**Finding the thickness of a film with (100) faces at which MgSiO3 (C2/m) reaches a chosen electron affinity**

This part asks at which thickness of a film with (100) faces the electron affinity of MgSiO3 (C2/m) comes to 3.743 eV, with a tolerance of 0.010 eV. To answer this, calculations were run with PBE in GPAW 26.7.0 with local orbitals. Calculations can only be carried out at the following settings: 5.2, 10.4, 15.6 and 20.8 Å.

The value at 15.6 Å, the first setting tried, is 3.577 eV. Because the result is too low and the direction is not yet known, a second run is made at 20.8 Å. This gives 3.555 eV. The result is further from the target than before. The next run is therefore at 5.2 Å, on the other side, and gives 3.746 eV. Since this lies within the tolerance, no further runs are needed.